Locating the share of S replaced by Se at which WS2 (R3m) attains a given mean nearest-neighbour distance

We seek the share of S replaced by Se at which the mean nearest-neighbour distance of WS2 (R3m) equals 2.52 Å to within 0.01 Å. The calculations use PET-OMat-S+D3(BJ) as implemented in UPET 0.3.1. Runs are limited to 0, 25, 50, 75 and 100 %, and no intermediate settings are available.

The initial calculation at 25 % yields 2.43 Å. Because this is below the target and one run cannot show the trend, a second run at 50 % is needed. It yields 2.45 Å. This step went the right way without reaching the target. Continuing in the same direction to 75 % gives 2.47 Å. The direction was correct, but the step was not large enough, so a run at 100 % follows. It yields 2.54 Å. Between the neighbouring settings 75 % and 100 % the result passes the target of 2.52 Å, but neither of them falls within the tolerance. Of the two, 100 % comes closest, with 2.54 Å. Interpolating linearly, the target would be reached at about 93 %.

The table below gives the complete set of runs described here, in chronological order.

| share replaced (%) | mean nearest-neighbour distance (Å) |
|---|---|
| 25 | 2.43 |
| 50 | 2.45 |
| 75 | 2.47 |
| 100 | 2.54 |